Finding the strain along [0001] under uniaxial stress that gives CuAuSn2 (P3m1) the mean nearest-neighbour distance I want

Which strain along [0001] under uniaxial stress brings the mean nearest-neighbour distance of CuAuSn2 (P3m1) to 2.6005 Å, within 0.0020 Å, can be answered with LDA calculations in VASP, and that is what was done here. We can run the calculation at -2, -1, 0, +1 and +2 % and at no other setting.

Starting at 0 %, the calculation yields 2.6239 Å.

At this point the result is too high. We know that stretching a crystal usually moves its atoms apart, so the search moves to −2 %, and that run gives 2.6002 Å.

That meets the target within the tolerance, so we can stop here.

If the value is to be 2.6005 Å exactly, interpolation between the runs gives about −1.97 %.